Using VASP with PBEsol, several runs were made to find the pressure at which Co3Pt (Cu3Au type) has a maximum atomic spin moment of 1.67 μB, allowing a difference of 0.01 μB. It should be kept in mind that runs are possible only at 0, 5, 10, 15 and 20 GPa.

At 0 GPa, the first calculation gives 1.73 μB. Since the first result was too high and it came from the setting at the very end of the range, the search had to move in the only direction left. This led to 10 GPa, which gave 1.67 μB. This meets the target of 1.67 μB within the tolerance, and the search ends.